This search looks for the thickness of a film with (11-20) faces at which the band gap of GeTe (R3m) hits 0.521 eV to within 0.003 eV, using PBEsol as implemented in GPAW 26.7.0. Calculations can be done at 6.2, 8.3, 10.4 and 12.5 Å, and at no other setting.

A first calculation at 6.2 Å yields 0.396 eV.

Because the first run already used an extreme setting and its value was too low, the search can only move in one direction. We tried 8.3 Å next, which gives 0.512 eV.

Since the last step fell short, the next setting is 10.4 Å, beyond it. It yields 0.520 eV.

This is within the tolerance, and the search is complete after three runs.

The table below collects every run mentioned so far, kept in the order it was carried out.

| thickness (Å) | band gap (eV) |
|---|---|
| 6.2 | 0.396 |
| 8.3 | 0.512 |
| 10.4 | 0.520 |